Search over strain along [0001] under uniaxial stress for a target transverse strain in Co3Ge2S2 (R-3m)

At which strain along [0001] under uniaxial stress does the transverse strain of Co3Ge2S2 (R-3m) come to −0.303 %, within 0.060 %? This is determined by calculations with PET-OMat-S in UPET 0.3.1. Runs can only be made at the following settings: -2.4, -1.2, +1.2 and +2.4 %.

Run 1 at −2.4 %: 0.645 %.

Status: the value is too high. It is known that a crystal that is stretched in one direction usually shrinks across it. Setting +1.2 % lies on the side this indicates, and its result is −0.303 %.

The search ends at +1.2 %, where the value is −0.303 %. Two runs were needed.